## Selecting from films that contain titanium by their ionisation energies

Among 10 films that contain titanium, the task is to identify a crystal whose ionisation energy equals 8.225 eV within 0.200 eV. Each candidate in turn is calculated with PBEsol in VASP 6.6.1.

The band gap of each candidate, known from earlier calculations, is listed in the table below.

```
candidate          crystal structure                     film  band gap (eV)
KTiSe2(11-20)                    R3m                    3.7 Å           0.26
TiGeO4(100)                     Imm2                    3.7 Å           3.75
Li2TiO3(010)                    C2/c                    4.3 Å           2.24
ZrTiO4(001)                     C2/m                   19.4 Å           2.98
CaTiO3(001)                     Pnma                    8.0 Å           2.25
Hf2Ti2SeO7(100)                    –  12 Å, Se at the surface           1.31
ZrTiPb2O6(010)                  Amm2                   16.0 Å           2.37
TiO2(001)                     P2_1/c                   12.3 Å           2.62
TiSiC2(11-20)                   P3m1                    9.7 Å           0.95
BaTiNi2Sb2(11-20)                R3m                    4.3 Å           0.37
```

Among films that contain titanium, earlier results show that those with a larger band gap mostly also have a higher ionisation energy. This trend guided the choice of candidates.

The search begins with KTiSe2(11-20), for which the calculation gives 3.525 eV. This is too low, so a crystal with a larger band gap is tried next: TiGeO4(100), whose band gap is 3.75 eV. It gives 8.110 eV. Since this lies within the tolerance, the crystal in question is the one sought, and the search stops after two runs.